**Lattice parameter c of Ga6In2Se5S3 (P3m1) as a function of pressure**

For Ga6In2Se5S3 (P3m1), the pressure is varied until the lattice parameter c is within 0.0400 Å of 31.2296 Å. The runs use PET-OMat-S+D3(BJ) in UPET 0.3.1. The available settings are limited to 0, 0.5, 1 and 1.5 GPa.

A first run at 0 GPa yields 31.7716 Å. The value so far is too high. Since pressure usually shortens the lattice parameters, the next setting is 0.5 GPa, which gives 31.4689 Å.

The last two runs define a straight line that meets the target at about 0.90 GPa. Running at the nearest available setting, 1 GPa, gives 31.2273 Å. The value falls inside the tolerance, which ends the search.